Here the biaxial strain in the (010) plane serves as the setting to be tuned. The goal is a volume per atom of 19.919 Å³ for LuVHg (I4mm), within 0.050 Å³, as calculated with PBEsol in VASP. The search is restricted to -3, -2, -1 and 0 %, since runs are possible at these settings alone.

At 0 %, the result is 20.251 Å³.

The last result was too high. The correction follows from the fact that stretching a crystal usually gives it more volume. The next run was made at −1 %. This gave 19.944 Å³.

With this result, the target of 19.919 Å³ is met within the tolerance. The search is complete.